## Finding the biaxial strain in the (0001) plane that gives ZrN (NiAs type) a target maximum zone-centre phonon frequency without LO shift

Runs with PBEsol in VASP are used to find the biaxial strain in the (0001) plane at which the maximum zone-centre phonon frequency without LO shift of ZrN (NiAs type) equals 636.22 cm⁻¹ within 0.40 cm⁻¹. Calculations are available only at the following settings: -1.6, -0.8, 0, +0.8 and +1.6 %.

We start at 0 % and obtain 640.31 cm⁻¹. The result exceeds the target. A second run at +0.8 %, needed to find the direction, yields 638.47 cm⁻¹. The linear estimate from the last two runs is about +1.78 %. We take +1.6 %, the nearest setting available, and obtain 636.49 cm⁻¹. This lies within the tolerance of the target, so the search ends after three runs.

For reference, the runs are repeated below in the sequence in which they were performed.

| strain (%) | max. phonon at Γ, no LO shift (cm⁻¹) |
|---|---|
| 0 | 640.31 |
| 0.8 | 638.47 |
| 1.6 | 636.49 |